### Searching among crystals of four elements for a chosen Debye temperature

The aim of this search is to find which of 14 crystals of four elements has a Debye temperature of 564 K, within 20 K. The Debye temperature is calculated with MACE-MPA-0 in MACE for one candidate at a time.

For each candidate, the volume per atom is already known from earlier calculations. These values are listed below.

\begin{tabular}{lr}
\hline
candidate & volume per atom (Å³) \\
\hline
MgScGaO4 (Imma) & 11.5 \\
HfCdCu2O4 (C2/m) & 14.8 \\
ZrHfSiN4 (I2\_12\_12\_1) & 12.6 \\
ZrTiCo4Si4 (C2/m) & 13.3 \\
Al7Co4CuRh2 (Amm2) & 12.4 \\
AlGaIn2Sb4 (R3m) & 32.9 \\
Mg4CdHgAs4 (Pm) & 22.4 \\
ZrNbPb2O6 (I4mm) & 14.8 \\
TiVMo2N4 (P3m1) & 9.7 \\
MgCd2Se2S (P2\_1) & 27.8 \\
Al2In2AsP3 (Cmm2) & 24.1 \\
HfTi2NbO8 (Pmmm) & 11.7 \\
ZrHfCo4Si4 (C2/m) & 13.5 \\
AlGa2SbP2 (P3m1) & 23.7 \\
\hline
\end{tabular}

Earlier results suggest a useful rule for crystals of four elements: where the volume per atom is larger, the Debye temperature is mostly lower. The search followed this rule in choosing candidates. The first candidate is Al7Co4CuRh2, and its Debye temperature comes out as 527 K. As this is below the target, the next candidate is MgScGaO4, whose volume per atom of 11.5 Å³ is smaller. Its calculation yields 609 K. The value exceeds the target, and the search therefore moves to a larger volume per atom. For HfTi2NbO8, with a volume per atom of 11.7 Å³, the result is 552 K. This crystal is therefore the one that was sought, found after three runs.